Among 12 crystals that contain tin, one with a mean nearest-neighbour distance of 3.1646 Å, within 0.0600 Å, was to be found. Candidates were calculated one at a time with PBEsol in VASP 6.6.1. The candidates are listed below together with their mean atomic mass, known from before.

```
candidate    structure  mean atomic mass (u)
ZrSi2SnC2         P3m1                    48
ZrRu2Sn        Heusler                   103
MgAu2SnS4          I-4                    83
SiGe2SnO8           C2                    35
BaCoWSnO6        F-43m                    59
HfSiGeSnO8          P2                    44
SnSb2Te2Se2       R-3m                   111
SnPb3Te2Se2       Pmmm                   144
AgSn              P4mm                   113
SnSiO4              Cc                    35
Zr3SnO8           C2/m                    43
CsRbSnI6        P4/nmm                   122
```

For crystals that contain tin, a higher mean atomic mass has been found in earlier results to go mostly with a larger mean nearest-neighbour distance. The choice was guided by this.

First, SnSiO4 was calculated, with a result of 1.6785 Å.

To bring the result up, SnPb3Te2Se2 was taken next, as its mean atomic mass of 144 u is higher. It gave 3.1087 Å.

This crystal is therefore the one that was looked for, and the search was ended there.